The lattice parameter a of Sr2HfSnO6 (P4/mmm) should come to 4.0648 Å, within 0.0040 Å. The question is which pressure achieves this. Runs with MACE-MPA-0+D3(BJ) in MACE 0.3.16 are used to find out. Only 0, 2.5, 5, 7.5 and 10 GPa can be used. Other settings are not available for runs.

The first run is at 0 GPa. It gives 4.1056 Å. So far the result is too high. Since pressure usually shortens the lattice parameters, the search moves to 2.5 GPa. That run gives 4.0845 Å.

The last two runs suggest, on a straight line, a setting of about 4.8 GPa. The nearest available one is 5 GPa. At 5 GPa, the value is 4.0650 Å. This lies within the tolerance. The search took three runs.